## Biaxial strain in the (001) plane and the density of HfN (rock salt)

We seek the biaxial strain in the (001) plane at which HfN (rock salt) has a density of 13.538 g/cm³, within 0.020 g/cm³. The answer comes from PBE calculations in VASP. We can compute results at 0, +0.75, +1.5 and +2.25 %, and at no other setting.

First, a run at 0 %. It gives 13.714 g/cm³. A value that is too high calls for a change of setting. Since stretching a crystal usually lowers its density, the change went toward +1.5 %. This gave 13.384 g/cm³. By a linear estimate from the last two runs, the target lies near +0.80 %. The closest setting is +0.75 %. Its result is 13.548 g/cm³. This is within the tolerance, and the search ends.